Calculations in VASP 6.6.1 with r2SCAN give the band gap of one candidate at a time. The search covers 12 crystals that contain arsenic. The target is 3.211 eV, within 0.100 eV. Before these calculations, the crystal structures had been relaxed with another method, PBE.

The table lists the known mean atomic mass of each candidate:

```
candidate          mean atomic mass (u)
BaZn2As2 (I4/mmm)                    84
Ga2InAsP2 (Imm2)                     65
TaAsO4 (Pnna)                        53
In6AsP5 (Cm)                         77
Cd2AsBr (R-3m)                       95
KAs4BrO6 (P6/mmm)                    43
Ga4As3N (I-42m)                      65
In4AsP3 (Amm2)                       78
MgSnAs2 (Ima2)                       73
CrFeBAs (Pmn2_1)                     48
Ga4As3P (R3m)                        67
Al5InAs3P3 (Cm)                      47
```

Among crystals that contain arsenic, a higher mean atomic mass mostly goes with a smaller band gap. Earlier results show this. We use it to pick the next candidate.

The search begins with Cd2AsBr. It gives 0.000 eV. Too low. We move to a lower mean atomic mass and pick CrFeBAs (48 u). The result is 0.000 eV. Below target, so the search turns to a lower mean atomic mass. KAs4BrO6 has 43 u and gives 3.278 eV. Close enough. This is the crystal with a result near 3.211 eV, and no more candidates are needed.